Among 9 crystals that contain boron, we seek one whose minimum direct gap is 1.0 eV, to within 0.1 eV. Runs in VASP 6.6.1 with optB86b-vdW give the minimum direct gap candidate by candidate. Structure relaxation precedes these calculations and uses rVV10.

For every candidate, the mean atomic mass is known in advance:

<table>
<tr><th>candidate</th><th>structure</th><th>mean atomic mass (u)</th></tr>
<tr><td>AlBN2</td><td>Amm2</td><td>16.5</td></tr>
<tr><td>GaB3P2N2</td><td>Pmm2</td><td>24.0</td></tr>
<tr><td>AlB3N4</td><td>Amm2</td><td>14.4</td></tr>
<tr><td>AlB3P4</td><td>Amm2</td><td>22.9</td></tr>
<tr><td>ScBN2</td><td>Pmma</td><td>20.9</td></tr>
<tr><td>Al4B4PN7</td><td>Pm</td><td>17.5</td></tr>
<tr><td>AlBN2</td><td>Pmma</td><td>16.5</td></tr>
<tr><td>AlB3As4</td><td>Amm2</td><td>44.9</td></tr>
<tr><td>InBN2</td><td>Pmma</td><td>38.4</td></tr>
</table>

Earlier results on crystals that contain boron guide the selection. Where the mean atomic mass is higher, the minimum direct gap is mostly smaller.

We start with AlB3As4. Its minimum direct gap comes out as 0.6 eV. The value is too low. Next comes InBN2, with a lower mean atomic mass of 38.4 u, and it gives 0.2 eV. For InBN2, the value moves the wrong way. The mean atomic mass alone does not settle the outcome. Since the value is too low, we choose AlB3P4, whose mean atomic mass is lower at 22.9 u. Its result is 0.7 eV. The result falls short of the target. We move to a lower mean atomic mass and pick Al4B4PN7 (17.5 u), which gives 1.0 eV. That is within the tolerance, so this crystal is the one sought. The search stops here.